# Setting the mean nearest-neighbour distance of NaTiSeS (Pmm2) by variation of biaxial strain in the (001) plane

At which biaxial strain in the (001) plane does the mean nearest-neighbour distance of NaTiSeS (Pmm2) reach 2.433 Å, within 0.001 Å? This is determined by calculations with LDA in GPAW 26.7.0. The available settings are limited to 0, +1, +2 and +3 %.

Run 1, at +1 %: 2.429 Å. Because stretching a crystal usually moves its atoms apart, and the value obtained so far is too low, the search was moved to +3 %. This run gave 2.438 Å. A straight line through the last two runs reaches the target at about +1.9 %. The nearest available setting, +2 %, gives 2.433 Å. This meets the target of 2.433 Å within the tolerance. No further runs were made.